The question was which of 11 crystals of space group R-3m reaches a density of 5.75 g/cm³ within 0.30 g/cm³, and we answered it by calculating one candidate at a time with PBE in VASP.

For each candidate the mean atomic mass was known beforehand, as the table shows.

```
candidate  mean atomic mass (u)
Li3SiP2                   18.48
MgW                      104.07
La3Hf2O3                 102.71
LuY3O2                    78.95
Ti2SeS                    51.69
Hf3SnS8                   75.89
SiC2                      17.37
SnAs2                     89.52
SmZn3I2                  100.05
Ti3W2                    102.26
Bi4Te3                   174.10
```

For crystals of space group R-3m, earlier results show a higher density mostly where the mean atomic mass is higher, so this trend guides the search.

Starting with SmZn3I2, we obtain 6.32 g/cm³. Too high, so a lower mean atomic mass was needed next. SnAs2, with a mean atomic mass of 89.52 u, yields 6.55 g/cm³. Against the rule of thumb, SnAs2 took the value further from the target, which shows that the mean atomic mass alone does not decide the outcome. The search went on. Since the result is too high, we chose Hf3SnS8, whose mean atomic mass is lower at 75.89 u, and obtained 5.30 g/cm³. A linear estimate from the last two results points to a mean atomic mass of about 80.80 u. Among those left, LuY3O2 (78.95 u) is closest, with a result of 5.62 g/cm³. The target, 5.75 g/cm³, is thus matched within the tolerance, and the search ends with this crystal after four runs.